Goal: find, among 11 crystals that contain platinum, a crystal whose effective electron mass is within 0.030 mₑ of 0.304 mₑ. The effective electron mass of each candidate is calculated separately with PBEsol in SIESTA. Earlier calculations give the band gap of each candidate, listed below.

```
candidate              band gap (eV)
Ti5Pt5Si2Ge3 (R3m)             0.883
Cs2PtCl6 (Fm-3m)               1.795
HfPt2SnS8 (C2/m)               0.464
ZrPt2SnS8 (C2/m)               0.439
Mg2Pt3O8 (P6_3mc)              1.013
PtN2 (Pa-3)                    1.620
K2PtI6 (P4/mnc)                0.696
K2PtS2 (Immm)                  1.080
PtAsN (P2_13)                  0.755
HfPtSi (half-Heusler)          1.329
Pt4TeS7 (R3m)                  0.844
```

Among crystals that contain platinum, a larger band gap has mostly gone with a larger effective electron mass in earlier results, and the search uses this as a guide.

The search begins with Pt4TeS7, which gives 0.362 mₑ.

To bring the value down, PtAsN is chosen for its smaller band gap of 0.755 eV. It yields 0.317 mₑ.

This crystal fits the requirement within the tolerance, which completes the search after two runs.